# Selecting among films that contain aluminium by ionisation energy

Among 12 films that contain aluminium, one with an ionisation energy of 7.739 eV, to within 0.100 eV, is sought. Each candidate is calculated in turn with r2SCAN+D3(BJ)-ATM in the unnamed code. The table lists the band gap of each candidate from earlier calculations.

| candidate | crystal structure | film | band gap (eV) |
|---|---|---|---|
| K2NaAlF6(110) | Fm-3m | 5.7 Å | 6.3 |
| ZnAlNO(100) | Pca2_1 | 11.0 Å | 2.2 |
| Al2SiGeO7(010) | Cm | 7.8 Å | 3.7 |
| Al2O3(100) | C2/m | 11.6 Å | 5.3 |
| AlGa3As2P2(010) | Cm | 3.9 Å | 2.1 |
| AlGaCu2O4(11-20) | P-3m1 | 7.4 Å | 1.2 |
| AlGa4InN6(010) | Cm | 14.7 Å | 2.1 |
| AlGaIn4As6(010) | Cm | 18.9 Å | 0.9 |
| Al6As5P(10-10) | P31m | 18.1 Å | 1.9 |
| TaAlO4(001) | C2/m | 18.4 Å | 4.3 |
| Al2GaInN4(100) | I-4 | 9.1 Å | 0.7 |
| AlGaInP3(11-20) | P3m1 | 5.9 Å | 0.9 |

Earlier data on films that contain aluminium show that the ionisation energy is mostly higher where the band gap is larger. This holds for films that contain aluminium and directs the search. The first candidate is Al6As5P(10-10), with an ionisation energy of 5.629 eV. Too low, so the search moves to a larger band gap. Al2O3(100), with 5.3 eV, gives 7.237 eV. The target lies above this value, so K2NaAlF6(110), at a larger band gap of 6.3 eV, is calculated next: 7.758 eV. This crystal meets the target of 7.739 eV, so the search stops here.